**Target in-plane stress of Re2MoO9 (P4/mmm): determination of the biaxial strain in the (100) plane**

At which biaxial strain in the (100) plane does the in-plane stress of Re2MoO9 (P4/mmm) reach 5.65 GPa, within 1.00 GPa? Calculations with PBEsol in VASP 6.6.1 answer this. Settings other than -2, -1, +1 and +2 % are not available.

The first run, at +2 %, gives 11.81 GPa. With the value too high and given that more stretching needs more tensile stress, the next run uses +1 %. It gives 6.29 GPa. This meets the target within the tolerance, and no further runs are needed.